The question is which biaxial strain in the (11-20) plane brings the mean nearest-neighbour distance of TiSn3S8 (R-3m) to 2.5160 Å, within 0.0010 Å. Calculations with r2SCAN in VASP answer it. The set of possible settings is limited to -2, -1, 0, +1 and +2 %.

Starting at -2 % yields 2.4951 Å. The value so far is too low. It is known that stretching a crystal usually moves its atoms apart. This points to -1 %. The run there gave 2.5032 Å. A straight line through the last two results points to roughly +0.6 %. The next run uses +1 %, the nearest setting. It yields 2.5162 Å. The result lies within the tolerance. No further runs are needed.